Tuning the minimum direct gap of WMoS4 (R3m) by strain along [1-100] under uniaxial stress

For WMoS4 (R3m), we need the strain along [1-100] under uniaxial stress at which its minimum direct gap comes to 1.527 eV within 0.007 eV. We find it with PBE+D3(BJ) runs in VASP. Any run has to use one of -1.5, -0.75, 0, +0.75 and +1.5 %.

Starting at 0 %, the calculation yields 1.562 eV. Too high so far. To find the right direction, a second run at -0.75 % is made, giving 1.596 eV. Next, a linear estimate: about +0.77 %. The nearest available setting is +0.75 %, and it gives 1.526 eV. That is close enough to the target of 1.527 eV, and the search stops here.